**Screening crystals of space group Pm by minimum direct gap**

Among 12 crystals of space group Pm, we look for one with a minimum direct gap of 0.479 eV ± 0.080 eV. Candidates are calculated one by one with PBEsol in FLEUR. The geometries come from a prior relaxation with PBE. Each candidate's mean atomic mass, known in advance, is given below.

| candidate | mean atomic mass (u) |
|---|---|
| BeCd2HgSe4 | 93.79 |
| Y3Sc4InN8 | 42.09 |
| Na2SbH2Cl | 34.20 |
| BeCd2HgS4 | 70.33 |
| BeCd2HgTe4 | 118.10 |
| Sc3AlN4 | 27.23 |
| ScAl2InN4 | 33.72 |
| YAl3N4 | 28.23 |
| Ge2TeS | 76.23 |
| SiGe | 50.36 |
| MgZn3O4 | 35.56 |
| MgCdPb2O4 | 76.89 |

In earlier results for crystals of space group Pm, mean atomic masses and minimum direct gaps mostly move in opposite directions. A higher mean atomic mass thus suggests a smaller minimum direct gap.

Starting with SiGe, the calculation gives 0.228 eV. The value falls short of the target, so the choice moves to a lower mean atomic mass. Y3Sc4InN8 (42.09 u) gives 0.439 eV. With 0.439 eV, Y3Sc4InN8 meets the target. The search took two runs.